Which of the 10 crystals that contain silicon has an estimated Vickers hardness of 8.99 GPa, to within 0.80 GPa? Calculations with PBEsol in VASP 6.6.1 answer this, taking one candidate at a time.

Values of formation energy for the candidates, from earlier calculations:

| candidate | structure | formation energy (eV/atom) |
|---|---|---|
| Si3GeC4 | P-43m | -0.11 |
| Si7Ge8Sn | P-4m2 | 0.04 |
| Si5Sn | P2_1/m | 0.07 |
| Si3Ge2SnN8 | C2 | -0.56 |
| Si3GeC2 | Cc | 0.10 |
| SiGe3 | P-4m2 | 0.01 |
| Si3Ge2Sn | P3m1 | 0.09 |
| Si7Sn | P3m1 | 0.09 |
| Si3N4 | Fd-3m | -1.18 |
| Si5Sn3 | P-43m | 0.13 |

Rule from earlier results, limited to crystals that contain silicon: a higher formation energy mostly goes with a lower estimated Vickers hardness. This rule guides the choice.

Calculation begins with Si3N4, which gives 38.46 GPa. The result exceeds the target. The next candidate has a higher formation energy: SiGe3 (0.01 eV/atom), giving 8.06 GPa. The result falls short of the target. The next candidate has a lower formation energy: Si3GeC4 (-0.11 eV/atom), giving 26.63 GPa. The search ends without a result. From the results so far and the rule that guided the search, the wanted crystal should have a formation energy between -0.11 eV/atom and 0.01 eV/atom. No untried candidate lies in this range. The closest result is that of SiGe3, 8.06 GPa.